# MnZnPI (Cm): adjusting the biaxial strain in the (010) plane to reach a set volume per atom

Suppose we need MnZnPI (Cm) with a volume per atom of 26.78 Å³, within 0.04 Å³. Which biaxial strain in the (010) plane achieves this? Calculations with PBE in GPAW 26.7.0 will tell. Calculations are available only at the following settings: 0, +0.75, +1.5 and +2.25 %.

A first calculation at +2.25 % returns 27.33 Å³. So far the result is too high. We know that stretching a crystal usually gives it more volume. Following that, the next run uses +1.5 % and yields 27.04 Å³. Fitting a straight line to the last two results puts the target at roughly +0.83 %. Running at +0.75 %, the nearest setting, gives 26.76 Å³. We have reached the target of 26.78 Å³ within the tolerance, so we stop.